Goal: find a crystal among 13 films that contain oxygen with an ionisation energy of 7.2 eV ± 0.1 eV. Each candidate gets its own PBE run in SIESTA 5.4.2. We already have the mean nearest-neighbour distance for all candidates from earlier calculations:

```
candidate        crystal structure                    film  mean nearest-neighbour distance (Å)
LiAlO2(001)               P4_12_12                   7.9 Å                                1.782
Si2Sn3O10(001)                   –  8 Å, Si at the surface                                1.837
TiO2(10-11)                 P3_121                   3.9 Å                                1.881
LaNbSi2O8(100)               I-4m2                   6.9 Å                                1.751
SiO2(0001)                  P3_121                  12.7 Å                                1.621
ZrTiO4(001)                   P2/c                   7.6 Å                                1.929
Hf2Ti2SeO7(100)                  –  8 Å, Se at the surface                                1.963
ZrHfO4(010)                   Pmmn                   7.2 Å                                2.024
MgZn2O3(001)                  Immm                  13.5 Å                                2.106
Nb2O5(110)                    C2/m                   3.7 Å                                1.856
Ba2SnO4(001)                I4/mmm                  13.3 Å                                2.290
Ta2O5(010)                    Cmmm                  13.0 Å                                1.941
NaLuO2(001)               I4_1/amd                  10.1 Å                                2.231
```

Among films that contain oxygen, a larger mean nearest-neighbour distance has mostly gone with a lower ionisation energy in earlier results, so the search uses that as a guide.

1. Candidate 1 is NaLuO2(001), with an ionisation energy of 4.2 eV.
2. That's too low, so next is a crystal with a smaller mean nearest-neighbour distance: Si2Sn3O10(001), at 1.837 Å. It gives 7.7 eV.
3. A straight line through the last two results puts the target at a mean nearest-neighbour distance of about 1.893 Å. Among the remaining candidates, TiO2(10-11) comes nearest, at 1.881 Å. It gives 7.3 eV.

So this crystal is the one, and no further candidates need checking.